Looking for the right mean nearest-neighbour distance among crystals that contain lanthanum

Which of 11 crystals that contain lanthanum has a mean nearest-neighbour distance of 2.6781 Å, within 0.0400 Å? Calculations with MACE-MPA-0 in MACE 0.3.16, one candidate at a time, can find out. Known values of mean atomic mass for all candidates are collected below.

```
candidate    structure  mean atomic mass (u)
LaLu2YB16           Pm                    38
LaPd2As2        I4/mmm                   100
LaAs         NiAs type                   107
LaBr3           P6_3/m                    95
La2ZrHfO7         Imma                    60
La2HgGeO6       P4/mmm                    65
NaLaTa2O6        Fm-3m                    62
LaOs4P12          Im-3                    75
La3GdPt4Bi4      P-43m                   183
La2Co3            Cmce                    91
LaNiO3            R-3c                    49
```

Among crystals that contain lanthanum, a higher mean atomic mass has mostly gone together with a larger mean nearest-neighbour distance in earlier results, and that pattern guides the search. To begin, La2Co3 is calculated. Its mean nearest-neighbour distance is 2.6357 Å. To bring the value up, a crystal with a higher mean atomic mass is chosen: LaPd2As2, at 100 u. It gives 2.7007 Å. That matches the target of 2.6781 Å, so this crystal is the one sought.